The task is to find the share of Se replaced by S at which Pd2TeSe3 (single layer) has a formation energy of -0.2028 eV/atom, within 0.0005 eV/atom. The calculations are carried out with PET-OMAD-S in UPET 0.3.1. Calculations can only be run at the following settings: 0, 33.3, 66.7 and 100 %.

A first run at 66.7 % yields -0.2173 eV/atom. The value is too low. A second run, at 100 %, is needed to see which direction helps, and it gives -0.2245 eV/atom.

Moving this way made things worse, so the next run is at 33.3 %, on the opposite side. It gives -0.2029 eV/atom. This is within the tolerance, so the search stops here.